This section describes a search for the biaxial strain in the (001) plane that brings the density of HfNb2Pb3O9 (Cmmm) to 9.330 g/cm³, with a tolerance of 0.010 g/cm³. All runs use r2SCAN in VASP. Only the settings -1, -0.5, 0, +0.5 and +1 % are available for runs.

A first calculation at 0 % yields 9.213 g/cm³. So far the result is too low. It is known that stretching a crystal usually lowers its density. The search is therefore moved to -1 %, and 9.337 g/cm³ is obtained. The search therefore ends, the target of 9.330 g/cm³ having been reached within the tolerance after two runs.